### Finding the biaxial strain in the (001) plane that gives ZrSiGe2O8 (Cmmm) a wanted density

Using PET-MAD-S 1.6+D3(BJ) in UPET, the density of ZrSiGe2O8 (Cmmm) is calculated at several values of the biaxial strain in the (001) plane until it comes to 5.73 g/cm³, within 0.01 g/cm³. Possible runs are restricted to the settings -1.6, -0.8, 0, +0.8 and +1.6 %.

Run 1 is at -0.8 %. It gives 5.67 g/cm³. Current value: too low. Because stretching a crystal usually lowers its density, the search moves toward -1.6 %. Result: 5.73 g/cm³. With this, the target 5.73 g/cm³ is met within the tolerance. The search is complete.